## The pressure that brings TaNbCo5Ru (Pmm2) to the wanted volume per atom

I search for the pressure that gives TaNbCo5Ru (Pmm2) a volume per atom of 12.10 Å³, within 0.02 Å³. The runs use PET-MAD-S 1.6 in UPET. I can run the calculations at 0, 2.5, 5 and 7.5 GPa and at no other settings.

Starting at 0 GPa, I get a value of 12.22 Å³. At this point the result is too high, and pressure lowers the volume per atom. That points to 2.5 GPa, and the run there gives 12.09 Å³. That result is close enough to 12.10 Å³, and the search ends after two runs.